Finding the biaxial strain in the (10-10) plane at which CdSe (wurtzite) reaches a given maximum zone-centre phonon frequency without LO shift

Problem: find the biaxial strain in the (10-10) plane for which the maximum zone-centre phonon frequency without LO shift of CdSe (wurtzite) equals 190.30 cm⁻¹ within a tolerance of 0.70 cm⁻¹. Calculations use HSE06 in the unnamed plane-wave code. Consider only -2, -1, 0, +1 and +2 %, since runs at any other setting are not possible here.

The run at 0 % returns 183.14 cm⁻¹. Since the value is too low and one run does not fix the direction, a second point is taken at +2 %. It gives 175.18 cm⁻¹. From the last two runs, a linear estimate gives -1.8 %. The run at the nearest setting, -2 %, yields 190.12 cm⁻¹. This meets the target of 190.30 cm⁻¹ within the tolerance. The search ends after three runs.